I wanted to find, among 8 crystals with the fcc structure, one with a linear thermal expansion coefficient at 300 K of 9.20 ×10⁻⁶/K give or take 0.30 ×10⁻⁶/K. Each candidate was calculated in turn with LDA in VASP.

For each candidate, the Debye temperature is known from earlier calculations and is shown below.

```
candidate  elastic Debye temperature (K)
Rh                                 527.3
Y                                  249.1
Ag                                 246.0
Mn                                 621.9
Au                                 149.6
Cu                                 384.8
Tc                                 498.7
Pb                                 116.6
```

Earlier results for crystals with the fcc structure suggest that the linear thermal expansion coefficient at 300 K is mostly smaller when the Debye temperature is higher. That guided my choice.

First I calculated Pb and got 22.01 ×10⁻⁶/K. Since the value is too high, the next choice is Mn, whose Debye temperature is higher at 621.9 K. The result is 8.69 ×10⁻⁶/K. The value is too low, so Tc is tried next for its lower Debye temperature of 498.7 K. It gives 7.75 ×10⁻⁶/K. That result for Tc goes against the trend, so the Debye temperature alone doesn't decide it. I continued from this point. To bring the value up, Y is chosen for its lower Debye temperature (249.1 K). Result: 9.41 ×10⁻⁶/K. This is the one, and the search ends here.